This search looked for the shear strain between [100] and [001] that brought the band gap of AlInAsP (Pmm2) to 1.011 eV, within 0.005 eV, using PBEsol calculations in VASP 6.6.1. The calculations could be set up only at the following settings: 0, +1.5, +3 and +4.5 %.

A first run was made at +1.5 %, giving 1.020 eV. The result lay above the target, and a second point was needed to find the direction. At +4.5 % the value was 0.929 eV. The runs at +1.5 % and +4.5 % bracketed the target. A run at +3 %, between the two, gave 0.996 eV. The search closed with no setting inside the tolerance. The results for +1.5 % and +3 %, two neighbouring settings, lay on either side of 1.011 eV. Of these, +1.5 % was closer, giving 1.020 eV. A linear estimate put the target at roughly +2.1 %.